### Selecting one of the crystals of space group Imm2 by its mean nearest-neighbour distance

Which of the 12 crystals of space group Imm2 has a mean nearest-neighbour distance within 0.0200 Å of 2.4826 Å? I calculated the candidates in turn with HSE06, using the unnamed plane-wave code. The candidates and their known mean atomic masses are as follows.

| candidate | mean atomic mass (u) |
|---|---|
| Mg2ZnCd2S5 | 49.91 |
| VIr4W3 | 171.42 |
| SiGe3Sn2 | 80.57 |
| Cu2GeSe3 | 72.77 |
| YSc3InN5 | 40.86 |
| Pd3Rh5W | 113.07 |
| HfAu7Pt | 194.71 |
| ScGa2InO6 | 39.52 |
| Zn4BeTe2Se3 | 76.26 |
| HfTaWC3 | 96.55 |
| ScAu7Pt | 179.87 |
| Sc3GaInN5 | 38.94 |

As a guide, earlier results for crystals of space group Imm2 suggest that a higher mean atomic mass usually goes with a larger mean nearest-neighbour distance, and candidates are chosen on that basis.

For the first candidate, Pd3Rh5W, the mean nearest-neighbour distance comes out as 2.6511 Å.

That is too high, so the next candidate should have a lower mean atomic mass: Zn4BeTe2Se3, at 76.26 u. It gave 2.4752 Å.

This is the crystal in question, and the search ends after two runs.